For Cu2HgSnSe4 (I-42m), we looked for the biaxial strain in the (001) plane at which the in-plane stress was -0.55 GPa, give or take 0.10 GPa. We ran r2SCAN in VASP at one setting after another. We could only run calculations at -2, -1, +1 and +2 %, so we limited the search to these settings.

At +2 %, the first calculation gave 1.13 GPa. We were too high at this stage. Since more stretching needs more tensile stress, we moved to +1 %, on the side that should correct this. That run gave 0.59 GPa. A straight line through the last two runs reached the target at about -1.1 %. The nearest setting available was -1 %, which gave -0.60 GPa. This was within the tolerance, so the search stopped here.